The question for Fe (bcc) is at which thickness of a film with (110) faces its density of states near the Fermi level reaches 1.211 states/eV per atom, within 0.007 states/eV per atom. We are answering it with PBE calculations in GPAW 26.7.0. Only 4, 10, 16 and 22 Å are open to us as settings for the runs.

At 22 Å, the starting point, the result is 1.036 states/eV per atom. A value that is too low from the very end of the range narrows things down to one side. Our next run therefore used 10 Å, and it returned 1.189 states/eV per atom. Since the last step was in the right direction but too short, we pushed on to 4 Å, which gives 1.207 states/eV per atom. That result falls inside the tolerance, which completes the search.